For AlCu2Ag (F-43m), find the pressure at which the mean nearest-neighbour distance comes to 2.622 Å within 0.002 Å. Each run is a calculation with PBE in VASP. Results can be obtained for 0, 1.5, 3 and 6 GPa, and for no other settings.

Starting at 0 GPa, the result is 2.638 Å. Next step: 3 GPa, chosen because the value is too high and pressure usually brings the atoms closer together. This run gives 2.617 Å.

With the target between the results at 0 GPa and 3 GPa, a setting in between, 1.5 GPa, gives 2.628 Å. The target of 2.622 Å lies between the results for 1.5 GPa and 3 GPa, which are neighbouring settings, but neither result is within the tolerance. The closest is 3 GPa, with 2.617 Å. A straight line between the two results reaches the target at about 2.3 GPa.